# A screen of crystals that contain gallium by formation energy

To find which of 15 crystals that contain gallium reached a formation energy of -0.8161 eV/atom, within 0.0300 eV/atom, candidates were calculated singly with optB86b-vdW in VASP 6.6.1. For each candidate, the mean nearest-neighbour distance was known from previous calculations. These values are collected in the following table.

| candidate | mean nearest-neighbour distance (Å) |
|---|---|
| Ti2GaC (R-3m) | 2.28 |
| GaInSe2 (P-6m2) | 2.56 |
| GaInS2 (P-6m2) | 2.45 |
| AlGaSbAs (R3m) | 2.53 |
| Li2GaIr (F-43m) | 2.58 |
| Mn3GaCo3Si (P4mm) | 2.41 |
| Mn3GaCo3Sn (P4mm) | 2.48 |
| GaHgTe2 (I4/mcm) | 2.87 |
| GaInTeSe (P-3m1) | 2.65 |
| GaInTe2 (P-6m2) | 2.70 |
| NbGa2 (P6/mmm) | 2.64 |
| SrGa2Au3 (P6/mmm) | 2.79 |
| Nb2GaC (R-3m) | 2.34 |
| Hf2GaC (R-3m) | 2.43 |
| AlGaIn2Sb4 (I-42m) | 2.73 |

The choice of candidates drew on a pattern seen earlier in crystals that contain gallium: where the mean nearest-neighbour distance was larger, the formation energy was mostly higher as well.

1. The first candidate was GaInSe2, with a formation energy of -0.5051 eV/atom.
2. Too high, and the search moved to a smaller mean nearest-neighbour distance, choosing Nb2GaC (2.34 Å), which gave -0.5289 eV/atom.
3. Since the value was above the target, Ti2GaC was tried next, with a smaller mean nearest-neighbour distance of 2.28 Å. The result was -0.8066 eV/atom.

That was close enough to -0.8161 eV/atom, so this crystal was the one the search had been looking for. It took three runs.